Selecting from crystals of space group P31m that contain nitrogen by minimum optical phonon frequency

Goal: among 14 crystals of space group P31m that contain nitrogen, find one with a minimum optical phonon frequency of 130 cm⁻¹ within 4 cm⁻¹. Each candidate is calculated in turn with PET-OMat-S using UPET 0.3.1.

Each candidate's bulk modulus, known from earlier calculations, is shown in the table.

```
candidate     bulk modulus (GPa)
Al6AsP2N3                 106.02
Ga3InSb2N6                101.79
Al3GaB2N6                 224.98
Y3Al2InN6                 122.24
In6AsN5                   101.15
Al2GaIn3N6                143.64
ScAl2In3N6                142.44
Sc2AlIn3N6                136.44
Ga6AsN5                   135.70
Al3Ga3As2PN3               89.28
Al6AsN5                   154.74
Sc3Al2InN6                145.64
Y3AlIn2N6                 117.87
In5BN6                    138.30
```

For crystals of space group P31m that contain nitrogen, a higher bulk modulus has mostly gone with a higher minimum optical phonon frequency in earlier results. The choice is guided by that.

1. First up: Y3AlIn2N6, with a minimum optical phonon frequency of 111 cm⁻¹.
2. That is too low, so a crystal with a higher bulk modulus is next: Ga6AsN5, whose bulk modulus is 135.70 GPa. It gives 113 cm⁻¹.
3. Since the result falls short of the target, Al6AsN5 follows, with a higher bulk modulus of 154.74 GPa, and yields 167 cm⁻¹.
4. From the last two results, a straight line points to a bulk modulus near 141.69 GPa. Running ScAl2In3N6, at 142.44 GPa, gives 133 cm⁻¹.

This is the crystal that was looked for. It meets 130 cm⁻¹, and the search needed four runs.